Among 11 bismuth-doped crystals, we seek one whose substitution energy is 4.357 eV within 0.200 eV, calculating candidates one by one with r2SCAN in the unnamed plane-wave code.

The following table collects the distance to the site's neighbours of each candidate from earlier calculations.

\begin{tabular}{lrrr}
\hline
candidate & crystal structure & defect & mean distance to neighbours (Å) \\
\hline
VSiC2 & P3m1 & Bi-doped, cell of 48 atoms & 2.3108 \\
Ni3Si & Cu3Au type & Bi-doped, cell of 32 atoms & 2.5923 \\
Zr4HfN4 & I4/m & Bi-doped, cell of 36 atoms & 2.4835 \\
In & I4/mmm & Bi-doped, cell of 32 atoms & 3.3962 \\
Nb2C & CdI2 type & Bi-doped, cell of 27 atoms & 2.5814 \\
TaSi4C5 & P3m1 & Bi-doped, cell of 40 atoms & 2.3964 \\
Au5Sn & R32 & Bi-doped, cell of 24 atoms & 3.0427 \\
Si5Ge6Pb & P3m1 & Bi-doped, cell of 36 atoms & 2.8388 \\
WSi2 & I4/mmm & Bi-doped, cell of 48 atoms & 2.7404 \\
FeCo & CsCl type & Bi-doped, cell of 32 atoms & 2.5936 \\
UOs2Si2 & I4/mmm & Bi-doped, cell of 40 atoms & 2.6342 \\
\hline
\end{tabular}

For bismuth-doped crystals, earlier results link a larger distance to the site's neighbours with a lower substitution energy in most cases, which indicates where to look next.

Calculation starts with Bi-doped Zr4HfN4, whose substitution energy comes out at 4.946 eV. A value that is too high calls for a larger distance to the site's neighbours, so Bi-doped Ni3Si, whose distance to the site's neighbours is 2.5923 Å, is calculated next, giving 3.265 eV. A linear estimate from the last two results places the target near a distance to the site's neighbours of 2.5216 Å. The closest remaining candidate is Bi-doped Nb2C (2.5814 Å), which yields 4.225 eV. The search therefore ends here, with this crystal as the one sought.